The task: find one of 10 crystals of space group R-3m whose band gap is 0.84 eV, within 0.03 eV. We calculate candidates one by one with PBE in Elk. The crystal structures come from an earlier relaxation with PBEsol. The table gives the known mean atomic mass of each candidate.

```
candidate  mean atomic mass (u)
TiGe                      60.25
CeHf                     159.31
CdPbSe2                  119.39
CsRbH2                    55.10
NaSbSe2                   75.67
Ni3Pb2Se2                106.92
YGa4N5                    43.78
CuSbTe2                  110.13
Ag3Au                    130.15
ZnGeN2                    41.51
```

We draw on earlier results for crystals of space group R-3m. In these, a higher mean atomic mass mostly means a smaller band gap. That steers the choice.

1. First we calculate NaSbSe2. We get 0.66 eV.
2. Below the target. Next comes TiGe, with a lower mean atomic mass of 60.25 u. It gives 0.00 eV.
3. TiGe breaks the rule of thumb. Its result moves away from the target. The mean atomic mass alone does not decide. We continue. We need a higher value, so we move to a lower mean atomic mass. YGa4N5 has 43.78 u and gives 0.71 eV.
4. This is too low. So we pick a crystal with a lower mean atomic mass: ZnGeN2, with 41.51 u. It gives 0.83 eV.

This is the crystal we are looking for, so the search ends.